This workflow searches 10 crystals that contain niobium for a mean nearest-neighbour distance of 2.16 Å, accepting results within 0.03 Å. Each candidate is calculated in turn with PET-OMAD-S in UPET. Below, the candidates are listed together with their mean atomic mass, which is known beforehand.

| candidate | mean atomic mass (u) |
|---|---|
| Ta5NbRu6 (C2/m) | 133.7 |
| Nb2BAs (P6_3/mmc) | 67.9 |
| Ba3Nb2O8 (R-3m) | 55.8 |
| HfNb2VN4 (P2/m) | 58.9 |
| TiTaNbAl5 (P4/mmm) | 57.1 |
| NbWO4 (I-4m2) | 56.8 |
| NbW2 (I4/mmm) | 153.5 |
| TiNbSi4 (F222) | 42.2 |
| ZrTiNbN3 (Imm2) | 45.7 |
| Nb3Pb (Pm-3n) | 121.5 |

Earlier results for crystals that contain niobium show that those with a higher mean atomic mass mostly have a larger mean nearest-neighbour distance, and this guides the choice of the next candidate.

First, TiTaNbAl5 is calculated, giving 2.77 Å. The result lies above the target. We therefore move to a lower mean atomic mass and try ZrTiNbN3 (45.7 u), which gives 2.15 Å. This crystal meets the target of 2.16 Å, which concludes the search after two runs.